**Search among films that contain gallium for a target minimum direct gap**

Calculations with PBEsol in the unnamed plane-wave code were made, one candidate at a time, to find which of 10 films that contain gallium had a minimum direct gap of 0.76 eV within 0.05 eV. The table below lists the mean nearest-neighbour distance of each candidate, taken from earlier calculations.

```
candidate        crystal structure                     film  mean nearest-neighbour distance (Å)
AlGa4As5(11-20)                R3m                    8.0 Å                                2.434
AlGa4SbAs4(010)                 Cm                    8.2 Å                                2.457
ZnGa2S4(101)                 I-42m                   13.9 Å                                2.246
Sc2GaN3(100)                Cmc2_1                    5.4 Å                                2.005
AlGaBi2(11-20)                P3m1                    8.9 Å                                2.722
AlGa2InO6(100)                   –  13 Å, Al at the surface                                1.880
Ga5Sb3As2(100)                Imm2                    4.2 Å                                2.488
AlGaAsP(010)                    Cm                   11.8 Å                                2.368
AlGa2In2P5(010)                 Cm                    6.0 Å                                2.380
AlGaInSb3(100)                Imm2                    8.9 Å                                2.681
```

The candidates were ordered using earlier results for films that contain gallium: in those, a larger mean nearest-neighbour distance mostly meant a smaller minimum direct gap.

The first candidate was Sc2GaN3(100), with a minimum direct gap of 1.02 eV. The value was above the target. A larger mean nearest-neighbour distance was needed, and ZnGa2S4(101), at 2.246 Å, gave 1.94 eV. Against the rule of thumb, ZnGa2S4(101) took the result further from the target. The mean nearest-neighbour distance was clearly not the only factor, and the search continued. Since the value exceeded the target, AlGaBi2(11-20), with its larger mean nearest-neighbour distance of 2.722 Å, was taken next, giving 0.71 eV. AlGaBi2(11-20) gave 0.71 eV, which met the target. In all, three runs were made.